For Sc3InO6 (Pm), the question is which pressure gives a band gap of 2.630 eV within 0.010 eV. Each run is a rev-vdW-DF2 calculation in CP2K. The answer is limited to the computed settings, which are 0, 2, 4 and 8 GPa.

The first run, at 0 GPa, gives 2.583 eV. A value below the target at the end of the range leaves only one direction open. The run with 2 GPa comes next and gives 2.632 eV.

The result lies within the tolerance, and the search stops here. By interpolation between runs, 2.630 eV corresponds to roughly 1.92 GPa.